Here the search runs over 8 crystals of space group Pm, seeking a minimum direct gap of 1.055 eV within 0.030 eV. We compute one candidate at a time, with RPBE in GPAW 26.7.0. We take the structures as relaxed with LDA, a separate method from the one behind the tabulated values.

The table below gives the known mean atomic mass of each candidate.

| candidate | mean atomic mass (u) |
|---|---|
| Al2In2SbAs3 | 78.77 |
| In7BAs2P6 | 71.89 |
| YAlGa2N4 | 38.92 |
| Zn5CdHg2Te8 | 116.33 |
| Zn5CdHg2S8 | 68.56 |
| GaIn7As2P6 | 75.57 |
| AlIn7As2P6 | 72.90 |
| Al2In2As3P | 67.42 |

Earlier results for crystals of space group Pm show that those with a higher mean atomic mass mostly have a smaller minimum direct gap. This guides the choice of the next candidate. The first candidate is Zn5CdHg2Te8, with a minimum direct gap of 0.795 eV. The result lies below the target. We therefore move to Al2In2SbAs3, with a lower mean atomic mass of 78.77 u, and obtain 0.641 eV. Contrary to the rule of thumb, Al2In2SbAs3 takes us further from the target. The mean atomic mass is clearly not the only factor, and the search goes on. To bring the value up, we pick Al2In2As3P, whose mean atomic mass of 67.42 u is lower. This yields 1.066 eV. The search is therefore over: this crystal meets the requirement.